Here the question is which crystal among 10 crystals of space group P-4m2 reaches an electronic permittivity of 4.1, within 0.1. We calculate the electronic permittivity candidate by candidate with PBE+D3(BJ) in VASP 6.6.1.

For every candidate the minimum direct gap is known from earlier calculations, and the table below summarises these values.

```
candidate  minimum direct gap (eV)
LiCuBr2                      1.842
Al2AsP                       1.435
MgHgBr4                      2.002
CdHgCl4                      1.894
MgHgI4                       1.752
CdHgI4                       1.454
ZnHgI4                       1.542
MgCl2                        5.021
CdHgBr4                      1.703
CdCl2                        2.950
```

Among crystals of space group P-4m2, earlier results show that the electronic permittivity is mostly lower when the minimum direct gap is larger, which gives us a sensible order in which to test the candidates. We start with MgHgBr4, whose electronic permittivity comes out as 3.8. That falls short of the target, so we move to LiCuBr2, which has a smaller minimum direct gap of 1.842 eV. The calculation gives 4.1. The search among the crystals is complete, since this one meets the target of 4.1.